**Setting the density of Ge2SeS (Pmn2_1) by means of biaxial strain in the (010) plane**

The target is a density of 4.708 g/cm³ for Ge2SeS (Pmn2_1), with a tolerance of 0.010 g/cm³. The setting varied is the biaxial strain in the (010) plane. Each run uses rev-vdW-DF2 in VASP. Calculations are available only at -1.6, -0.8, 0, +0.8 and +1.6 %.

At 0 %, the first run gives 4.771 g/cm³. A result that is too high calls for a change of setting. The change is chosen because stretching a crystal usually lowers its density. +0.8 % is taken next. It yields 4.713 g/cm³. The result matches the target of 4.708 g/cm³ within the tolerance. No further run is needed.